The aim of this series is to determine at which strain along [001] under uniaxial stress the maximum zone-centre phonon frequency without LO shift of AlFeCo2 (Heusler) reaches 370.0 cm⁻¹, within 0.7 cm⁻¹. Calculations with PBEsol in the unnamed plane-wave code are used to answer this. Runs are possible at -3.6, -2.4, -1.2 and 0 % and at no other settings.

The initial run was made at 0 % and produced 361.2 cm⁻¹. The starting setting was the most extreme one available. Its value fell short of the target. Settings on the far side do not exist, so the search moved the other way. With -1.2 %, the value is 365.2 cm⁻¹.

A linear estimate from the last two results places the target at about -2.6 %. The run was made at -2.4 %, the closest setting available, and yielded 369.8 cm⁻¹. With 369.8 cm⁻¹ at -2.4 %, the target has been met, after three runs.